The search covers 12 films that contain germanium. Band gap is calculated successively with r2SCAN+D3(BJ) in the unnamed code until a value within 0.100 eV of 0.471 eV is found. Table: mean nearest-neighbour distance per candidate, from earlier calculations.

| candidate | crystal structure | film | mean nearest-neighbour distance (Å) |
|---|---|---|---|
| ZnGeO3(11-20) | R-3 | 5.0 Å | 1.847 |
| Ag2GeTeS2(010) | Imm2 | 17.8 Å | 2.367 |
| Zn2GeSnAs4(100) | I-4 | 5.7 Å | 2.430 |
| Zr2SiGe(100) | Pmn2_1 | 11.5 Å | 2.596 |
| MgGeN2(11-20) | P3m1 | 9.7 Å | 1.847 |
| TaSiGe(001) | – | 8 Å, Ge at the surface | 2.645 |
| GeO2(10-11) | P3_121 | 13.8 Å | 1.713 |
| Ag2HgGeSe4(100) | I-42m | 11.8 Å | 2.442 |
| SiGeO4(010) | Cmmm | 12.2 Å | 1.785 |
| ThGeO4(110) | I4_1/amd | 12.8 Å | 1.853 |
| SiGeSnN4(010) | P2_1/m | 7.8 Å | 1.770 |
| Ga2SiGeO7(010) | Cm | 8.1 Å | 1.727 |

Trend used for selection, valid for films that contain germanium: a larger mean nearest-neighbour distance usually goes with a smaller band gap, according to earlier results. Zn2GeSnAs4(100) is calculated first. Result: 0.221 eV. Below target. A candidate with a smaller mean nearest-neighbour distance is taken: Ag2GeTeS2(010), mean nearest-neighbour distance = 2.367 Å, giving 0.513 eV. This crystal fits the search, which ends after two runs.